**Which biaxial strain in the (001) plane gives MgO (rock salt) the wanted birefringence**

The birefringence of MgO (rock salt) was to be brought to -0.0125, within 0.0020, by choosing the biaxial strain in the (001) plane. Each run used PBE in Quantum ESPRESSO. Runs were possible only at -1.2, 0, +1.2 and +2.4 %.

The first run, at 0 %, gave 0.0000. The value was above the target. With a single run the direction was unknown, so a second run followed at +2.4 %, giving -0.0249. The last two results, joined by a straight line, pointed to about +1.2 %. The nearest setting was +1.2 %, which gave -0.0111. The search stopped at +1.2 %, where the result of -0.0111 met the target.